## Tuning the band gap of Zr2HfSe6 (R-3) by adjusting the number of layers

Which number of layers gives Zr2HfSe6 (R-3) a band gap of 0.744 eV, within 0.007 eV? To find out, we ran r2SCAN+D3(BJ) calculations in the unnamed plane-wave code at several settings. The available settings for this search are 1, 2, 3 and 4 layers, so the answer has to be taken from these alone.

The first run, at 1 layer, gives 0.883 eV.

With the first run at the extreme setting and its value too high, there is no room to move outward. The search proceeds with 2 layers and obtains 0.799 eV.

Since the result is closer but still short of the target, we continue to 3 layers, which yields 0.767 eV.

That moved in the right direction, though not far enough. Continuing to 4 layers gives 0.742 eV.

This is within the tolerance of the target, so the search ends here.

For reference, every run from the preceding steps is collected here in chronological order.

```
layers  band gap (eV)
1               0.883
2               0.799
3               0.767
4               0.742
```